## Searching among films that contain indium for a set value of surface energy

This search covers 11 films that contain indium. The target is a surface energy of 0.51 J/m², within 0.04 J/m². MACE-MPA-0 calculations in MACE are run for one candidate at a time. For each candidate, the mean nearest-neighbour distance is already available from earlier calculations. These values are collected in the following table.

```
candidate,crystal structure,film,mean nearest-neighbour distance (Å)
In2Ni3Bi2(001),C2/m,15.7 Å,2.62
In3SbAsP(010),Imm2,4.4 Å,2.62
AlGaInBiSb4(100),I-4,12.8 Å,2.72
LuYInNi2(010),Amm2,5.7 Å,2.61
AlIn4As2P3(010),Cm,8.3 Å,2.50
In2Pd(010),I4/mmm,9.1 Å,2.88
InNi3(0001),P6_3/mmc,6.2 Å,2.54
ScInN2(10-10),R-3m,4.7 Å,2.11
AlInTeC(11-20),R3m,3.6 Å,2.21
Ga5InP6(010),Cm,11.7 Å,2.38
InAu3Sb2(110),I4/mmm,11.2 Å,2.81
```

Earlier results for films that contain indium show that those with a larger mean nearest-neighbour distance mostly have a lower surface energy. This trend guides the choice of candidates.

1. We start with Ga5InP6(010). The calculation gives 0.68 J/m².
2. This is too high. A crystal with a larger mean nearest-neighbour distance is next: InNi3(0001), with 2.54 Å. It gives 1.46 J/m².
3. The result for InNi3(0001) moved away from the target, against the rule of thumb. So mean nearest-neighbour distance is not all that counts. A crystal with a larger mean nearest-neighbour distance is required because the result lies above the target. In2Pd(010), with a mean nearest-neighbour distance of 2.88 Å, is calculated next and gives 0.52 J/m².

This is the crystal that was looked for. No further candidates need to be checked.